**Finding the pressure that gives ZrTiNb4N6 (C2) a chosen mean nearest-neighbour distance**

The question is which pressure brings the mean nearest-neighbour distance of ZrTiNb4N6 (C2) to 2.1541 Å, within 0.0010 Å. Calculations with r2SCAN in VASP 6.6.1 answer it. The set of possible settings is limited to 0, 3, 6 and 9 GPa.

The search starts at 0 GPa. The result is 2.1577 Å. So far the result is too high. Since pressure usually brings the atoms closer together, the next setting is 3 GPa. It gave 2.1508 Å. No available setting hits 2.1541 Å within the tolerance. The target lies between the results for 0 GPa and 3 GPa. The closest is 3 GPa, with 2.1508 Å. Interpolating linearly between 0 GPa and 3 GPa gives about 1.6 GPa.